For Mo2SeS3 (P3m1), we look for the biaxial strain in the (0001) plane that gives an effective hole mass of 0.88 mₑ within 0.01 mₑ, using LDA calculations in SIESTA 5.4.2. The structures come from a prior relaxation with rev-vdW-DF2. The setup permits runs at -0.8, 0, +0.8 and +1.6 %. No intermediate or further settings enter the calculation.

We start at +1.6 % and obtain 0.73 mₑ. With the first setting at the edge of the range and its value too low, the search has only one direction to go. It proceeds to +0.8 %, which gives 0.77 mₑ. From a linear estimate through the last two points, the target lies at about −1.40 %. At the nearest setting, −0.8 %, we find 0.88 mₑ. At −0.8 % the value is 0.88 mₑ, close enough to 0.88 mₑ. The search takes three runs.